This search looks for the biaxial strain in the (001) plane at which the mean nearest-neighbour distance of Al3SbP2 (I-4m2) equals 2.437 Å, to within 0.001 Å. All runs are done with PBE+D3 in CP2K 2026.2. A run can be set up at -0.8, 0, +0.8 and +1.6 %, but not at any other setting.

A first run at 0 % gives 2.445 Å. The current result is too high, and stretching a crystal usually moves its atoms apart. The search therefore continues with -0.8 %, which gives 2.438 Å. That lies within the tolerance around the target of 2.437 Å. The search stops here.